Problem: among 15 crystals of space group Imm2 that contain tellurium, find one with a density within 0.08 g/cm³ of 5.08 g/cm³. Method: MACE-MPA-0, in MACE 0.3.16, calculating one candidate after another.

The table below lists the candidates with their mean atomic mass, which is already known.

| candidate | mean atomic mass (u) |
|---|---|
| Zr2InMo2Te8 | 116.15 |
| ZnCdHgTe3 | 126.86 |
| ScSbTe2Se | 100.18 |
| MnZn2Te3 | 94.75 |
| Cu2SiTe3 | 89.66 |
| Sn2Pb3Te3S2 | 130.59 |
| SbAsTe2Se | 106.17 |
| Zn5TeSe2S2 | 67.66 |
| Cu2SnTe3 | 104.77 |
| Zn3Te2Se | 88.39 |
| Zn3TeSeS | 72.46 |
| Zn5Te2SeS2 | 72.52 |
| Mg2Zn3Te5 | 88.28 |
| Zn2NiTe3 | 95.38 |
| Cd5TeSeS3 | 86.48 |

We can be guided by a trend seen before in crystals of space group Imm2 that contain tellurium: those with a higher mean atomic mass mostly have a higher density.

For the first candidate, SbAsTe2Se, we obtain a density of 6.28 g/cm³. This is too high, so we turn to a crystal with a lower mean atomic mass: Zn5Te2SeS2, with 72.52 u. It gives 4.91 g/cm³. Too low. We therefore choose Mg2Zn3Te5, whose mean atomic mass is higher (88.28 u), and find 4.62 g/cm³. Here the guide fails, since Mg2Zn3Te5 moved away from the target. The mean atomic mass is only part of the story, so we keep searching. We are below the target, so we move to ScSbTe2Se, with a higher mean atomic mass of 100.18 u. Its result is 5.74 g/cm³. The linear estimate from the last two results is a mean atomic mass of about 93.17 u. We take MnZn2Te3, whose mean atomic mass of 94.75 u is nearest, and obtain 5.12 g/cm³. With 5.12 g/cm³, MnZn2Te3 is close enough to 5.08 g/cm³. The search took five runs.